# Screening crystals that contain cobalt by formation energy

The aim is to identify, among 11 crystals that contain cobalt, a crystal with a formation energy of -0.357 eV/atom within 0.080 eV/atom, calculating the formation energy of one candidate after another with LDA in the unnamed code.

The following table gives, for each candidate, the mean nearest-neighbour distance obtained in earlier calculations.

```
candidate,structure,mean nearest-neighbour distance (Å)
Co3PdSi4,R3,2.3123
BaCoO2,P3_121,2.0381
Co3Si4Ge,R3,2.3292
Co5NiPd2,P3m1,2.4264
Mn2CoRu,Pmmm,2.4299
CoNiCuPt,Pmmm,2.5293
CoPdSiGe,Pm,2.3116
FeCoPdPtB4,P1,1.9538
FeCoNi,Imm2,2.4004
BaSr2Co3O6,C2,1.9969
Mn4Co3Ni,P4/mmm,2.4126
```

Earlier results for crystals that contain cobalt point to a tendency for the formation energy to be higher when the mean nearest-neighbour distance is larger, and the search makes use of this.

The first candidate is Co3PdSi4, with a calculated formation energy of -0.635 eV/atom.

To bring the result up, a crystal with a larger mean nearest-neighbour distance is needed, and FeCoNi, with a mean nearest-neighbour distance of 2.4004 Å, gives 0.025 eV/atom.

A linear estimate through the previous two points places the target at a mean nearest-neighbour distance near 2.3494 Å. Of the untried candidates, Co3Si4Ge with 2.3292 Å lies closest and comes out at -0.157 eV/atom.

The search ends here without a match. Taken together, the results so far and the rule that guided the search place the mean nearest-neighbour distance of the wanted crystal between 2.3123 Å and 2.3292 Å, yet none of the untried candidates falls in that range. The closest value found was that of Co3Si4Ge, at -0.157 eV/atom.